The question is which share of Pd replaced by Re gives Pd (fcc) a density of states near the Fermi level of 1.24 states/eV per atom, to within 0.02 states/eV per atom, and it is answered by r2SCAN calculations in VASP. Here the available settings are 0, 3.7, 6.25 and 12.5 %, and results exist for no others.

We begin at 12.5 % and obtain 1.19 states/eV per atom. We started at one end of the available settings, and the value there is too low. Only the settings on the opposite side can help, so the next run uses 6.25 % and yields 1.24 states/eV per atom. With this result inside the tolerance, the search is finished.